Which of the crystals that contain yttrium has the wanted formation energy

Among 9 crystals that contain yttrium, we looked for one with a formation energy of -3.639 eV/atom, within 0.100 eV/atom. The formation energy was calculated with LDA in VASP, candidate by candidate.

The mean nearest-neighbour distance of every candidate was already known from earlier calculations. Here they are.

| candidate | structure | mean nearest-neighbour distance (Å) |
|---|---|---|
| YNiSb | half-Heusler | 2.69 |
| Y4As2S3 | P-6m2 | 2.70 |
| LaYO3 | P2_1/m | 2.26 |
| Y3Mg2Tl | P-3m1 | 3.13 |
| Y3MgTl2 | P-3m1 | 3.11 |
| YScGa10Pt2 | Pmmm | 2.61 |
| YScTa2O8 | C2 | 1.95 |
| YScGa2N4 | P4mm | 2.02 |
| YScN2 | Pmmn | 2.27 |

Earlier results for crystals that contain yttrium showed a pattern. Those with a larger mean nearest-neighbour distance mostly had a higher formation energy. This guided the choice.

1. We started with YScGa2N4. It gave -1.195 eV/atom.
2. That was too high. So a crystal with a smaller mean nearest-neighbour distance came next: YScTa2O8, with 1.95 Å. It gave -3.606 eV/atom.

The crystal matched the target. We stopped here.